The question addressed is which of 16 films with (010) faces has an electron affinity of 3.600 eV, within 0.100 eV. The electron affinity is calculated one candidate at a time with PBE in Quantum ESPRESSO.

For each candidate, the band gap has been determined in earlier calculations. These values are collected in the table below.

| candidate | crystal structure | film | band gap (eV) |
|---|---|---|---|
| Ge2TeS(010) | Cm | 16.1 Å | 0.86 |
| ZnBe3O4(010) | Amm2 | 17.0 Å | 2.51 |
| LiSbSe2(010) | P2_1/m | 8.6 Å | 0.54 |
| Al3Ga3Bi2SbAs3(010) | Cm | 19.2 Å | 0.29 |
| HfTiSe4(010) | P2_1/m | 7.7 Å | 0.79 |
| ZnCd3O4(010) | C2/m | 4.9 Å | 0.00 |
| YSc2AlN4(010) | C2/m | 8.0 Å | 0.97 |
| AlBN2(010) | Cm | 4.1 Å | 1.29 |
| PbCO3(010) | Pnma | 5.2 Å | 3.76 |
| MgSiN2(010) | Pna2_1 | 16.2 Å | 3.02 |
| Ti2N2O(010) | Cmc2_1 | 6.1 Å | 2.06 |
| Al5GaAs4P2(010) | Cm | 12.0 Å | 1.06 |
| Sb2Te2S(010) | C2/m | 8.3 Å | 1.04 |
| ZnSiN2(010) | Pna2_1 | 12.6 Å | 2.45 |
| Sn3PbO8(010) | Cmmm | 6.9 Å | 0.59 |
| Y2ScNbO7(010) | Cm | 4.8 Å | 3.18 |

Among films with (010) faces, a larger band gap has mostly been found together with a smaller electron affinity in earlier results. The choice of the next candidate is guided by this.

A first calculation was made for ZnCd3O4(010), giving 4.856 eV.

The last result lies above the target, which points to a crystal with a larger band gap. Al5GaAs4P2(010), at 1.06 eV, produces 4.245 eV.

The linear estimate based on the last two results is a band gap of about 2.18 eV. Since Ti2N2O(010), with 2.06 eV, comes nearest among the remaining candidates, it was chosen, and 2.762 eV was found.

A linear estimate from the last two results places the target near a band gap of 1.49 eV. The closest remaining candidate is AlBN2(010), at 1.29 eV, for which 3.565 eV was obtained.

The result matches the target, 3.600 eV, and this crystal is accepted. The search is completed after four runs.